**Finding the biaxial strain in the (0001) plane that sets the minimum direct gap of La2SnPbO6 (R-3)**

We wish to know the biaxial strain in the (0001) plane at which the minimum direct gap of La2SnPbO6 (R-3) comes to 3.933 eV, give or take 0.010 eV. Calculations with HSE06, carried out in VASP, will settle the question. The crystal structures had been relaxed beforehand with PBEsol. The calculations can be carried out only at the following settings: -1, 0, +1 and +2 %.

A first calculation at 0 % yields 4.022 eV. We are above the target, but with only one point we cannot say which way to move. A run at +1 % gives 3.927 eV. This meets the target of 3.933 eV within the tolerance, and the search ends after two runs.